### Finding the biaxial strain in the (001) plane that gives TaAs (I4_1md) a target maximum zone-centre phonon frequency without LO shift

This workflow looks for the biaxial strain in the (001) plane that brings the maximum zone-centre phonon frequency without LO shift of TaAs (I4_1md) to 255.41 cm⁻¹, with a tolerance of 0.40 cm⁻¹. The calculations use PBEsol in VASP. Calculations are possible at -0.8, 0, +0.8 and +1.6 %. Settings in between these values are not covered.

The first run, at 0 %, gives 258.49 cm⁻¹.
The value so far is too high, but one run gives no direction. A second run at +1.6 % gives 255.19 cm⁻¹.
That is close enough to the target of 255.41 cm⁻¹, and the search stops after two runs.
From an interpolation between the calculated runs, the value of exactly 255.41 cm⁻¹ corresponds to about +1.493 %.